Screening crystals that contain gold by maximum zone-centre phonon frequency without LO shift

We set out to find which of 14 crystals that contain gold has a maximum zone-centre phonon frequency without LO shift of 181.78 cm⁻¹, within 10.00 cm⁻¹, calculating the maximum zone-centre phonon frequency without LO shift with PBEsol in VASP for one candidate at a time.

The table below lists the mean nearest-neighbour distance of the candidates, taken from calculations carried out earlier.

| candidate | structure | mean nearest-neighbour distance (Å) |
|---|---|---|
| ZnAu2SiS4 | I-4 | 2.25 |
| Ni2Au | I4/mmm | 2.47 |
| AuPd3 | Cu3Au type | 2.78 |
| Mg2AlAuTe4 | I-42m | 2.68 |
| InAu2Sb | Pmmn | 2.79 |
| AuCSN | R3m | 1.51 |
| Au3Pb | Fm-3m | 2.94 |
| GaAuSiSe4 | I-4 | 2.36 |
| AuSbTe2 | R3m | 2.87 |
| Au2Pb | cubic Laves | 2.97 |
| KAuTe | P6_3/mmc | 3.01 |
| AlAuSeS | I2_12_12_1 | 2.35 |
| In2Ni2Au | P3m1 | 2.56 |
| AuRh3 | Cu3Au type | 2.73 |

Earlier results for crystals that contain gold show that those with a larger mean nearest-neighbour distance mostly have a lower maximum zone-centre phonon frequency without LO shift, and this was used to guide the choice of candidates.

A first calculation, for AuCSN, yielded a maximum zone-centre phonon frequency without LO shift of 2179.08 cm⁻¹.

With the value above the target, we moved to KAuTe, whose mean nearest-neighbour distance of 3.01 Å is larger, and found 129.39 cm⁻¹.

From a linear estimate based on the last two results we expected the target near a mean nearest-neighbour distance of 2.97 Å, so we took Au2Pb, the closest remaining candidate at 2.97 Å, and obtained 184.99 cm⁻¹.

This is the crystal that was sought, so the search ended here after three runs.